Which of these 11 crystals of space group P2 has a band gap of 2.159 eV, within 0.060 eV? The band gap is calculated with r2SCAN+rVV10 in VASP, one candidate at a time. The crystal structures were relaxed with PBE+D3(BJ) before these calculations. For every candidate, the mean atomic mass is known in advance. Here it is:

| candidate | mean atomic mass (u) |
|---|---|
| YTaBr8 | 90.91 |
| TaAlCl8 | 49.15 |
| ScTaCl8 | 50.95 |
| NbSbCl8 | 49.83 |
| NbBiCl8 | 58.55 |
| YTaCl8 | 55.35 |
| HfTiI8 | 124.16 |
| HfTiCl8 | 51.00 |
| TaSbCl8 | 58.63 |
| TaInCl8 | 57.94 |
| ZrHfCl8 | 55.33 |

For crystals of space group P2, earlier results point to a simple pattern: the mean atomic mass and the band gap tend to move in opposite directions. A higher mean atomic mass mostly means a smaller band gap, and the choice follows from that.

The first candidate is HfTiCl8, and its band gap comes out as 2.630 eV.

Since the result is above the target, a crystal with a higher mean atomic mass comes next. TaSbCl8, at 58.63 u, gives 2.185 eV.

That is close enough to 2.159 eV, which makes this the crystal the search was after.